### Candidate selection for a required maximum zone-centre phonon frequency without LO shift among crystals of space group R-3m

The task is to find which of 12 crystals of space group R-3m has a maximum zone-centre phonon frequency without LO shift of 630.1 cm⁻¹, to within 30.0 cm⁻¹. The maximum zone-centre phonon frequency without LO shift is calculated for one candidate at a time with PET-OMat-S in UPET 0.3.1. For each candidate, the mean nearest-neighbour distance from previous calculations is tabulated below.

```json
[
  {"candidate": "LuTlTe2", "mean nearest-neighbour distance (Å)": 3.164},
  {"candidate": "Sr3Tc2O8", "mean nearest-neighbour distance (Å)": 1.976},
  {"candidate": "Fe2Co4AgSi", "mean nearest-neighbour distance (Å)": 2.392},
  {"candidate": "Zn4CdFeAu2", "mean nearest-neighbour distance (Å)": 2.657},
  {"candidate": "Ta2Nb2WGe5", "mean nearest-neighbour distance (Å)": 2.615},
  {"candidate": "SrZrN2", "mean nearest-neighbour distance (Å)": 2.377},
  {"candidate": "NiW", "mean nearest-neighbour distance (Å)": 2.671},
  {"candidate": "TiNb6N7", "mean nearest-neighbour distance (Å)": 2.200},
  {"candidate": "SnSb2Te2Se2", "mean nearest-neighbour distance (Å)": 2.974},
  {"candidate": "Al4Te3", "mean nearest-neighbour distance (Å)": 2.899},
  {"candidate": "Li4TaRh3O8", "mean nearest-neighbour distance (Å)": 2.066},
  {"candidate": "CdSiN2", "mean nearest-neighbour distance (Å)": 1.812}
]
```

Earlier results for crystals of space group R-3m show that those with a larger mean nearest-neighbour distance mostly have a lower maximum zone-centre phonon frequency without LO shift. This guides the choice of candidates. We began with LuTlTe2, which gives 131.4 cm⁻¹. The value falls short of the target. We therefore moved to Ta2Nb2WGe5, whose mean nearest-neighbour distance is smaller at 2.615 Å, and obtained 247.7 cm⁻¹. This is below the target, so a crystal with a smaller mean nearest-neighbour distance was chosen next: Li4TaRh3O8, whose mean nearest-neighbour distance is 2.066 Å. It gives 563.2 cm⁻¹. The last two results, joined by a straight line, point to a mean nearest-neighbour distance of about 1.950 Å. Sr3Tc2O8, with 1.976 Å, is the closest remaining candidate and gives 811.9 cm⁻¹. Search closed after four runs. On the results to date and the rule used to guide the search, the required crystal should have a mean nearest-neighbour distance between 1.976 Å and 2.066 Å. None of the candidates not yet tried falls within that range. The nearest result was that of Li4TaRh3O8, at 563.2 cm⁻¹.